The search looks among 14 films that contain arsenic for one with an electron affinity of 4.426 eV ± 0.040 eV. Candidates are calculated one by one with LDA in CP2K. Lattice parameters and atomic positions were fixed at the values from a PBEsol relaxation.

For each candidate, the band gap is known from earlier calculations:

| candidate | crystal structure | film | band gap (eV) |
|---|---|---|---|
| Al2GaBSb2As2(010) | Cm | 10.0 Å | 0.678 |
| Al3InBi3As(010) | Cm | 8.9 Å | 0.688 |
| AlInAsP(11-20) | R3m | 4.1 Å | 1.826 |
| AgAsPI(110) | Pmm2 | 5.5 Å | 0.279 |
| Al5As4P(100) | I-4 | 8.9 Å | 0.223 |
| Al3AsP2(11-20) | P3m1 | 9.8 Å | 0.842 |
| Na3AsS4(001) | I-43m | 17.5 Å | 1.414 |
| Ga2InAsP2(010) | Imm2 | 12.0 Å | 0.545 |
| Al2In2AsN3(010) | Cm | 5.3 Å | 0.502 |
| Ga4InSb2As3(010) | Cm | 4.2 Å | 1.211 |
| La5As4P(100) | Immm | 4.3 Å | 0.801 |
| Ga2AsN(11-20) | R3m | 5.4 Å | 0.304 |
| Al6As5P(010) | Cm | 12.0 Å | 1.011 |
| Al2GaIn3As3P3(010) | Cm | 12.3 Å | 1.093 |

Among films that contain arsenic, a larger band gap has mostly gone with a smaller electron affinity in earlier results, and the search uses this as a guide. The search begins with Al2GaIn3As3P3(010), which gives 4.223 eV. Too low. Next is Al6As5P(010), whose band gap is smaller at 1.011 eV. Result: 4.438 eV. With this result the crystal in question is found, after two runs.